What pressure brings the lattice parameter a of GaIn3P4 (Pmmm) to 3.763 Å? We accept anything within 0.003 Å and find it with PBEsol calculations in VASP. The list of possible settings is short: 0, 1.5, 3 and 4.5 GPa. Nothing outside that list can be run.

At 0 GPa, our first calculation comes out at 3.787 Å. The result is too high. It helps to recall that pressure usually shortens the lattice parameters. Following that, we try 3 GPa, which gives 3.745 Å. A straight line through the last two runs reaches the target at about 1.7 GPa. The nearest setting we can use is 1.5 GPa, and it gives 3.765 Å. This is close enough to 3.763 Å, and we can stop after three runs.